Crystals that contain lanthanum screened for a given band gap

The task was to find which of 9 crystals that contain lanthanum had a band gap of 4.279 eV, within 0.070 eV. The band gap was calculated with r2SCAN0 in the unnamed plane-wave code for one candidate at a time. The geometries came from an earlier relaxation with PBEsol. Before the search, the mean atomic mass of every candidate was already known. The values are listed here.

```
candidate,structure,mean atomic mass (u)
LaSO,Cmce,62.32
La2ZrPbO6,R-3,67.22
LaAl2BiO6,I-42m,49.78
La2TiPbO6,R-3,62.89
La2SnPbO6,R-3,69.97
LaLuZr2O7,Imma,55.30
La2HfPbO6,R-3,75.95
Li3LaBi2,P-3m1,96.28
LaAl2BiO6,P4/nbm,49.78
```

Among crystals that contain lanthanum, earlier results indicated that the band gap was mostly smaller where the mean atomic mass was higher. The search was guided by this.

We started with LaLuZr2O7, which gave 5.698 eV. Because the last result was too high, La2SnPbO6, with a higher mean atomic mass of 69.97 u, was calculated next and gave 4.309 eV. This was the crystal we had been looking for, and the search ended there.